The aim is to find the biaxial strain in the (0001) plane at which ScInN2 (R-3m) has a band gap of 2.19 eV, within 0.02 eV. The runs use HSE06 in the unnamed code. The geometries come from an earlier relaxation with PBEsol. The possible settings are -1, 0, +1 and +2 %. Values between them were not calculated.

The first run, at +2 %, gives 2.28 eV. A result that is too high at an extreme setting leaves settings on one side only. The search therefore continued with 0 %. This run gave 2.16 eV. Since the target lies between the values at 0 % and +2 %, the next setting is +1 %. It yields 2.24 eV. The search ended without a suitable setting. The settings 0 % and +1 % are neighbours, and the target lies between their results. Neither result is within the tolerance. The closest is 0 %, with 2.16 eV. Linear interpolation places the target of 2.19 eV at about +0.4 %.